The question here is the share of Sb replaced by As at which AlSb (zinc blende) attains a Young's modulus of 103 GPa, within 2 GPa, and it is answered by calculations with r2SCAN in VASP 6.6.1. Runs could be performed at 0, 25, 50, 75 and 100 % and at no other settings.

A first calculation at 100 % gives 113 GPa.

With the first run placed at the extreme end of the range and its result too high, the search could only move in one direction. 75 % was therefore tried next, giving 103 GPa. The result falls within the tolerance, which concluded the search.